## Finding a crystal with a set orbital moment of the most magnetic element among crystals of space group P4/mmm

Using PBEsol in the unnamed code, calculate the orbital moment of the most magnetic element of 8 crystals of space group P4/mmm one by one until one comes to 0.0481 μB within 0.0020 μB.

Previously calculated maximum atomic spin moment per candidate:

| candidate | max. spin moment of an atom (μB) |
|---|---|
| Mn4FeCo3 | 2.69 |
| MnIr | 1.99 |
| ZnFe2Co4Si | 2.78 |
| CrPdPt2 | 2.69 |
| CoNiPt4 | 2.00 |
| Mn4Co3Ni | 3.13 |
| Mn4Co3Pt | 3.29 |
| Mn4Co3Pd | 3.38 |

Past results for crystals of space group P4/mmm: where the maximum atomic spin moment is larger, the orbital moment of the most magnetic element is mostly lower. Choosing candidates on that basis.

1. The first crystal calculated is MnIr, giving 0.0601 μB.
2. That is above the target. Moved to a larger maximum atomic spin moment with CoNiPt4, at 2.00 μB. Result: 0.0484 μB.

Match found: this is the crystal that was looked for. Search closed.